The target is a mean nearest-neighbour distance of 1.4977 Å for CdCO3 (R-3c), with a tolerance of 0.0007 Å. The setting varied is the biaxial strain in the (10-10) plane. Each run uses PBE+D3 in SIESTA 5.4.2. Calculations are available only at -3.6, -2.4, -1.2 and 0 %.

Run 1 is at 0 % and gives 1.5070 Å.

A result that is too high calls for a change of setting. The change is chosen because stretching a crystal usually moves its atoms apart. -1.2 % is taken next. It yields 1.5024 Å.

A straight line through the last two runs reaches the target at about -2.4 %. The nearest available setting is -2.4 %. It gives 1.4980 Å.

This is within the tolerance. The search ends here.